Finding the pressure that gives BiAsPI (P3m1) the wanted volume per atom

The goal is a volume per atom of 25.5 Å³ for BiAsPI (P3m1), within 0.1 Å³. We change the pressure and calculate the volume per atom with PBEsol, using VASP 6.6.1. The available settings are 0, 0.5, 1 and 2 GPa. No other values can be used.

At 0 GPa, the first run gives 26.2 Å³. So far the result is too high. We use a known fact here: pressure lowers the volume per atom. This points to 1 GPa, which gives 25.6 Å³. This is within the tolerance, so the search ends.